### Tuning the change in volume per atom of Co2NiIr (P4/mmm) by pressure

For Co2NiIr (P4/mmm), the question was at which pressure its change in volume per atom would equal -3.274 %, to within 0.200 %. Runs with PBE in VASP were made to answer it. Runs were possible at 4, 8, 12 and 16 GPa and at no intermediate or further settings.

The first value obtained, at 12 GPa, was -4.804 %.

The value lay below the target, but one run did not indicate the direction of change. A second run at 4 GPa gave -1.738 %.

A straight line through the last two runs reached the target at about 8.0 GPa. The nearest available setting was 8 GPa, which gave -3.330 %.

That value was close enough to -3.274 %, and no further runs were made. In total the search took three runs.